**A search for a given effective electron mass among crystals of four elements**

Which of 12 crystals of four elements has an effective electron mass of 0.57 mₑ, within 0.01 mₑ? The effective electron mass is calculated with LDA in the unnamed plane-wave code, one candidate at a time. From earlier calculations, the minimum direct gap is already known for each candidate:

```
candidate	structure	minimum direct gap (eV)
YNbPb2O6	Fm-3m	2.26
CaBiAsO6	P312	2.02
YSc2In2N5	Imm2	0.91
YSc2Ga2N5	Imm2	0.90
LuTa2InO8	P2	3.78
Sc2AlInO6	R3	3.73
BaSrZr2O6	R3m	3.33
MgZn3Hg2Se6	P31m	0.48
Cs2ZnPbBr6	Pmm2	1.90
ScInCdO4	R3m	1.33
ScAlIn2O6	Cm	2.55
MgZn3Pb2Se6	P31m	0.55
```

For crystals of four elements, the minimum direct gap and the effective electron mass mostly rise together in earlier results, with a larger minimum direct gap going with a larger effective electron mass. The choice below follows this.

As a first candidate, LuTa2InO8 gives 2.02 mₑ.

That is too high, so the next candidate should have a smaller minimum direct gap: MgZn3Hg2Se6, with 0.48 eV. It gives 0.06 mₑ.

Next, a linear estimate from the last two results gives a minimum direct gap of about 1.34 eV, so ScInCdO4 (1.33 eV) is calculated. It gives 0.25 mₑ.

Taking a straight line through the last two points, the target falls at a minimum direct gap of about 2.76 eV. Nearest among the rest is ScAlIn2O6 at 2.55 eV, giving 0.32 mₑ.

Too low. A larger minimum direct gap is needed, so BaSrZr2O6 (3.33 eV) is next, giving 0.57 mₑ.

Since the result lies within the tolerance, the search is over and this crystal is the one sought.